# Finding the thickness of a film with (001) faces that gives ZrO2 (I4_1/amd) a chosen band gap

At which thickness of a film with (001) faces does the band gap of ZrO2 (I4_1/amd) reach 3.256 eV, within 0.020 eV? Calculations with PBE in VASP answer this. Results can be obtained at 5.4, 8.1, 10.8 and 13.5 Å only.

The search begins at 10.8 Å, which gives 3.146 eV. The value is too low. A single run gives no direction, so the next try is at 8.1 Å. The result is 3.247 eV. This meets the target of 3.256 eV. The search took two runs.